### Density of states near the Fermi level across crystals that contain barium: looking for a match to the target

This entry follows a search among 12 crystals that contain barium for a density of states near the Fermi level of 0.346 states/eV per atom, to within 0.020 states/eV per atom. Each candidate was calculated in turn with PBE in SIESTA.

For each candidate the mean atomic mass is already known. It is listed here.

| candidate | structure | mean atomic mass (u) |
|---|---|---|
| BaSrNb2O6 | P4/mmm | 50.68 |
| Ba2TiNbO6 | Fm-3m | 51.14 |
| Ba2MgIrO6 | Fm-3m | 58.72 |
| Ba2VAlSe6 | P4/mmm | 82.64 |
| BaHgBi | P-6m2 | 182.30 |
| BaFeO3 | cubic perovskite | 48.23 |
| Ba3LaBi2 | Immm | 161.48 |
| BaNi2As2 | I4/mmm | 80.91 |
| Ba2CuO3 | Immm | 64.37 |
| BaCrSb2 | I4/mmm | 108.21 |
| Ba3Hf3Al2O2 | P-4m2 | 103.34 |
| BaTaAl4Au4 | P4mm | 121.41 |

The choice is guided by earlier results for crystals that contain barium. In these, crystals with a higher mean atomic mass mostly also have a higher density of states near the Fermi level. Starting with BaTaAl4Au4, the calculated density of states near the Fermi level is 0.517 states/eV per atom. Since the value is too high, the next candidate should have a lower mean atomic mass. That is Ba3Hf3Al2O2, at 103.34 u, and it yields 0.517 states/eV per atom. Above the target, so the search turns to a lower mean atomic mass. For BaNi2As2, with a mean atomic mass of 80.91 u, the result is 0.770 states/eV per atom. With BaNi2As2 the value went the wrong way, contrary to the rule of thumb. Clearly the mean atomic mass does not decide everything, and the search goes on. Since the value is too high, the next candidate should have a lower mean atomic mass. That is BaFeO3, at 48.23 u, and it yields 0.221 states/eV per atom. Drawing a straight line through the two most recent results gives a mean atomic mass of roughly 55.67 u. Among those left, Ba2MgIrO6 (58.72 u) is nearest, and its result is 0.354 states/eV per atom. This crystal is the one we were looking for, so the search stops here.